## Finding the strain along [11-20] under uniaxial stress that gives NaBiS2 (R-3m) a wanted volume per atom

Here we search for the strain along [11-20] under uniaxial stress that gives NaBiS2 (R-3m) a volume per atom of 23.69 Å³, within 0.02 Å³, using PBEsol in the unnamed plane-wave code. The choice is limited to 0, +1, +2 and +3 %, the only settings at which runs can be made.

Start with 0 %: the result is 23.45 Å³.

The value is too low. Since stretching a crystal usually gives it more volume, the next setting to try is +1 %, which gives 23.55 Å³.

A linear estimate from the last two runs points to about +2.4 %, so we run at +2 %, the closest setting, and get 23.65 Å³.

We need to go further in the same direction. At +3 %, the result is 23.75 Å³.

Neither +2 % nor +3 % lands within the tolerance, although their results lie on either side of 23.69 Å³. Of the two, +2 % comes closest, with 23.65 Å³. Linear interpolation suggests the target would be met at about +2.4 %.

Here are all the runs from this text, in the order they were carried out.

```
strain (%)  volume per atom (Å³)
0                          23.45
1                          23.55
2                          23.65
3                          23.75
```